Which of 9 point defects in crystals that contain bromine has a gap between filled and empty levels of 0.35 eV, within 0.06 eV? The gap between filled and empty levels is calculated for one candidate at a time, with r2SCAN+D3(BJ) in VASP. Earlier calculations provide the change in volume per atom. The table shows it for each candidate.

<table>
<tr><th>candidate</th><th>crystal structure</th><th>defect</th><th>change in volume (%)</th></tr>
<tr><td>Bi2BrClO2</td><td>P4mm</td><td>Cd-doped, cell of 24 atoms</td><td>-1.07</td></tr>
<tr><td>InBrO</td><td>Pmmn</td><td>12.5% S</td><td>-0.78</td></tr>
<tr><td>NbBr4</td><td>C2/m</td><td>12.5% Te</td><td>3.24</td></tr>
<tr><td>BiBr3</td><td>C2/m</td><td>Sn-doped, cell of 32 atoms</td><td>-0.88</td></tr>
<tr><td>H6C6Br3N</td><td>P2_1/m</td><td>I-doped, cell of 32 atoms</td><td>2.19</td></tr>
<tr><td>BrF3</td><td>Cmc2_1</td><td>25% Te</td><td>2.07</td></tr>
<tr><td>SbBr3</td><td>R-3</td><td>Cd-doped, cell of 32 atoms</td><td>-5.19</td></tr>
<tr><td>BeBr2</td><td>Ibam</td><td>5% Se</td><td>-0.66</td></tr>
<tr><td>BiSBr</td><td>Pnma</td><td>Cd-doped, cell of 24 atoms</td><td>-0.89</td></tr>
</table>

Earlier results for point defects in crystals that contain bromine help here. In these, the gap between filled and empty levels is mostly larger when the change in volume per atom is larger.

InBrO with 12.5% S is calculated first. Its gap between filled and empty levels is 1.05 eV.

Too high. Next is Cd-doped Bi2BrClO2, whose change in volume per atom is smaller (-1.07 %). The result is 0.00 eV.

Too low. Next is Sn-doped BiBr3, whose change in volume per atom is larger (-0.88 %). The result is 0.35 eV.

This is the crystal we were looking for.